A density of 3.963 g/cm³, within 0.300 g/cm³, is the target for a search among 15 crystals of three elements. Each candidate is calculated in turn with BLYP+D3(BJ) in VASP.

For every candidate, the mean atomic mass is available in advance, as listed here.

| candidate | mean atomic mass (u) |
|---|---|
| SrAuSi3 (I4mm) | 74 |
| CaAuSi (P-6m2) | 88 |
| TiNF (Pmmn) | 27 |
| ZrTiN2 (P4/mmm) | 42 |
| ZrRuAs (P-62m) | 89 |
| BaTiO3 (Cm) | 47 |
| Mn3SnN (Pm-3m) | 60 |
| BPO4 (I-4) | 18 |
| LiNO3 (R-3c) | 14 |
| BaNi2P2 (I4/mmm) | 63 |
| LaRh3C (Pm-3m) | 92 |
| AuPdPt (P3m1) | 166 |
| BaTiO3 (R3m) | 47 |
| MgZn2O3 (P-3m1) | 34 |
| CsSnI3 (cubic perovskite) | 126 |

A trend is known from earlier results for crystals of three elements: a higher mean atomic mass mostly goes with a higher density. It is applied here to guide the choice.

1. For BaTiO3 (Cm), the first candidate, a density of 5.867 g/cm³ is obtained.
2. A lower mean atomic mass is sought because the last value is too high. The candidate TiNF (27 u) is taken and gives 4.026 g/cm³.

This result is close enough to 3.963 g/cm³, and the crystal is taken as the one sought. In total, two runs were made.